The task: find the share of Ba replaced by Pb that gives BaSe (rock salt) a band gap of 1.547 eV, within 0.100 eV. We calculate with HSE06 in VASP. The crystal structures come from an earlier relaxation with PBEsol. Only a fixed set of settings is available: 0, 25, 50, 75 and 100 %.

We start at 100 %. The result is 0.794 eV. With the first run placed at the extreme end of the range and its result too low, the search could only move in one direction. 50 % was therefore tried next, giving 1.577 eV. This is close enough. We end the search here. To hit 1.547 eV exactly, the setting would be about 51.9 %, by interpolation between the runs.